Candidates from a set of 16 crystals that contain selenium are calculated one at a time with PBE in VASP, until one shows a volume per atom of 24.5 Å³ within 0.5 Å³. Each candidate's mean atomic mass, known in advance, appears in the table below.

| candidate | mean atomic mass (u) |
|---|---|
| Pt2SnSe3 (P6/mmm) | 124.30 |
| Mg3CdSe4 (Pm-3m) | 62.65 |
| Be4Se3 (F-43m) | 38.99 |
| GaInSeS4 (Imma) | 55.96 |
| Hf2SnSe6 (P-31m) | 105.50 |
| GeSe (Pnma) | 75.80 |
| BeSe4 (P-3m1) | 64.98 |
| Be2Se3 (Amm2) | 50.99 |
| WSe2 (P4/mmm) | 113.93 |
| Be2Se (P-4m2) | 32.33 |
| GaBiSe3 (P6_3/mmc) | 103.12 |
| InSe2 (rutile) | 90.92 |
| GaSe2 (fluorite) | 75.89 |
| Li3Se2 (R-3m) | 35.75 |
| In3Se (P4mm) | 105.86 |
| WSe3 (I4/mmm) | 105.19 |

Among crystals that contain selenium, a higher mean atomic mass mostly goes with a larger volume per atom in earlier results. We use this trend to choose the next candidate.

For Be2Se3, the first candidate, we obtain a volume per atom of 19.7 Å³.

Since the result is too low, the next candidate has a higher mean atomic mass. For InSe2 (90.92 u), we obtain 28.9 Å³.

A linear estimate from the last two points suggests a mean atomic mass near 71.82 u. The closest remaining candidate is GeSe, at 75.80 u, giving 24.6 Å³.

This crystal is the one sought, and the search ends.